# Matching a required band gap within a set of crystals that contain sulfur

Among 9 crystals that contain sulfur, the search looks for one with a band gap of 1.523 eV, within 0.040 eV. Each candidate is calculated separately with HSE06@PBE in GPAW 26.7.0. The crystal structures were relaxed beforehand with a different method, PBE+D3(BJ).

The mean atomic mass of each candidate is already known and is listed below.

```
candidate,structure,mean atomic mass (u)
WSeS,P6_3mc,98
In4TeSe2S,Cm,97
Ga2In6Se5S3,P3m1,82
WMoS4,Cm,68
BeSnS2,Cm,48
MgPbSeS,P3m1,86
GaS,R3m,51
W2MoSe3S3,Cm,89
W4SeS7,Pm,87
```

Among crystals that contain sulfur, a higher mean atomic mass mostly goes with a smaller band gap, according to earlier results. This guides the choice of candidates. The first run, for Ga2In6Se5S3, yields a band gap of 1.095 eV. Too low. The next candidate, WMoS4, has a lower mean atomic mass of 68 u and gives 1.309 eV. From the last two results, a linear estimate puts the target at about 54 u in mean atomic mass. Among those left, GaS is nearest at 51 u, and its result is 2.213 eV. The search ends without a match. Based on the results so far and the rule that guided the search, the wanted crystal should have a mean atomic mass between 51 u and 68 u, but none of the untried candidates falls in this range. The closest result came from WMoS4, with 1.309 eV.